Calculations with PBEsol, run in Quantum ESPRESSO 7.5, were used to find the strain along [110] under uniaxial stress that brings the volume per atom of AlSb (zinc blende) to 29.343 Å³, allowing a deviation of 0.040 Å³. For this question the available runs cover -3, -1.5, 0, +1.5 and +3 % only.

The first run, at 0 %, gives 29.152 Å³. The value so far is too low, and since stretching a crystal usually gives it more volume, the next setting to try is +1.5 %, which gives 29.356 Å³.

The value is close enough to the target of 29.343 Å³, which ends the search after two runs. An interpolation between the runs places the exact value of 29.343 Å³ at roughly +1.40 %.